### The density of crystals that contain lanthanum compared with a target value

A crystal with a density of 6.83 g/cm³, to within 0.07 g/cm³, is to be found among 11 crystals that contain lanthanum. Each candidate is calculated in turn with SCAN in VASP.

The candidates are listed below together with their known mean atomic mass.

```json
[
  {"candidate": "La3TlC (Pm-3m)", "mean atomic mass (u)": 126.62},
  {"candidate": "LaYO3 (P3m1)", "mean atomic mass (u)": 55.16},
  {"candidate": "LaH3 (Fm-3m)", "mean atomic mass (u)": 35.48},
  {"candidate": "La2YAlO6 (P3m1)", "mean atomic mass (u)": 48.97},
  {"candidate": "LaFeO3 (cubic perovskite)", "mean atomic mass (u)": 48.55},
  {"candidate": "Ba2LaTaO6 (R-3)", "mean atomic mass (u)": 69.05},
  {"candidate": "LaTaSn2O6 (Fm-3m)", "mean atomic mass (u)": 65.33},
  {"candidate": "La3Si2 (P4/mbm)", "mean atomic mass (u)": 94.58},
  {"candidate": "La2YAlO6 (P-6m2)", "mean atomic mass (u)": 48.97},
  {"candidate": "LaLuF6 (P2/m)", "mean atomic mass (u)": 53.48},
  {"candidate": "LiLaO2 (R-3m)", "mean atomic mass (u)": 44.46}
]
```

The choice was guided by earlier results for crystals that contain lanthanum, in which the density is mostly higher where the mean atomic mass is higher.

LaH3 is calculated first. A density of 5.49 g/cm³ is obtained. With the result too low, Ba2LaTaO6 is taken next, as its mean atomic mass of 69.05 u is higher. It gives 7.13 g/cm³. A straight line through the last two results puts the target at a mean atomic mass of about 62.91 u. Of the remaining candidates, LaTaSn2O6 comes closest (65.33 u), and it gives 6.87 g/cm³. The target 6.83 g/cm³ is thereby met, so this crystal was taken as the one looked for.